The change in volume per atom of point defects in crystals that contain antimony: looking for a target value

The target is a change in volume per atom of 0.99 %, within 0.10 %, among 16 point defects in crystals that contain antimony. Calculations with PET-OMAD-S in UPET were done for one candidate at a time.

The table below lists the distance to the site's neighbours of each candidate, taken from earlier calculations.

\begin{tabular}{lrrr}
\hline
candidate & crystal structure & defect & mean distance to neighbours (Å) \\
\hline
Ga2InBi2Sb & P3m1 & Pb-doped, cell of 24 atoms & 2.9966 \\
BaPtSb & P-6m2 & P-doped, cell of 24 atoms & 2.3280 \\
Nb6AlSb & Pm-3 & 12.5\% Pb & 2.9783 \\
GaInSb2 & Cm & Zn-doped, cell of 24 atoms & 2.6220 \\
AlGa2Sb2P & P3m1 & Ge-doped, cell of 24 atoms & 2.6372 \\
Al2SbAs & R3m & Sn-doped, cell of 28 atoms & 2.5991 \\
ZnSnSb2 & I-42d & Al-doped, cell of 40 atoms & 2.6712 \\
In2SbP & R3m & 25\% S & 2.7148 \\
HfFe2MoSb2 & R3m & Y-doped, cell of 24 atoms & 2.8766 \\
La2Zn2SbAsO2 & P4mm & Cd-doped, cell of 32 atoms & 2.8715 \\
Cu2Sb & P4/nmm & 12.5\% Sn & 2.7388 \\
GaAlSb2 & Pmc2\_1 & Si-doped, cell of 32 atoms & 2.6113 \\
Ag3Sb & Pmm2 & Mg-doped, cell of 32 atoms & 3.0074 \\
In2SbAs & P-4m2 & Mg-doped, cell of 32 atoms & 2.6928 \\
SbAsTe2S & R3m & P-doped, cell of 35 atoms & 2.8007 \\
In7Sb3As4 & C2 & Si-doped, cell of 28 atoms & 2.5829 \\
\hline
\end{tabular}

Earlier results for point defects in crystals that contain antimony show that those with a larger distance to the site's neighbours mostly have a larger change in volume per atom, and this was used to guide the choice of candidates.

For the first candidate, Y-doped HfFe2MoSb2, the change in volume per atom is 1.54 %. As this is too high, a crystal with a smaller distance to the site's neighbours was needed, and P-doped SbAsTe2S, at 2.8007 Å, gives −1.36 %. A linear estimate based on the last two results suggests a distance to the site's neighbours of about 2.8622 Å. Of the remaining crystals, Cd-doped La2Zn2SbAsO2 (2.8715 Å) lies nearest to this, and its result is 0.95 %. This lies close enough to the target of 0.99 %, so the search ended with this crystal after three runs.